The question here is which of 11 crystals that contain silicon has a refractive index at 589 nm of 5.3 to within 0.1. We calculate the refractive index at 589 nm candidate by candidate with r2SCAN, using VASP. Each candidate's band gap is already available from earlier calculations, and we list these values here.

```
candidate           band gap (eV)
MoSi2 (P6_222)              0.151
WSi2 (P6_222)               0.151
CdCu2SiTe4 (I-42m)          0.740
Sr2SiGeO6 (P4/mmm)          1.877
Mg7CdSi4 (P-43m)            0.000
SiC (zinc blende)           1.724
SiGe6O8 (F-43m)             2.770
IrSi (Pnma)                 0.000
SiN2 (Pa-3)                 5.758
CdCu2SiSe4 (I-42m)          0.748
CdCu2SiTe4 (Ama2)           0.529
```

In earlier results for crystals that contain silicon, candidates with a larger band gap mostly had a lower refractive index at 589 nm, so we let the band gap steer the search. The first candidate is SiN2, with a refractive index at 589 nm of 2.3. Being below the target, this calls for a candidate with a smaller band gap. Sr2SiGeO6, at 1.877 eV, gives 2.0. The result for Sr2SiGeO6 moved away from the target, against the rule of thumb, so the band gap is not all that matters here. We continue the search. Since the value is too low, the next candidate should have a smaller band gap. We chose Mg7CdSi4, with 0.000 eV, and found 5.3. That result lies within the tolerance, which makes this crystal the one sought. The search took three runs in total.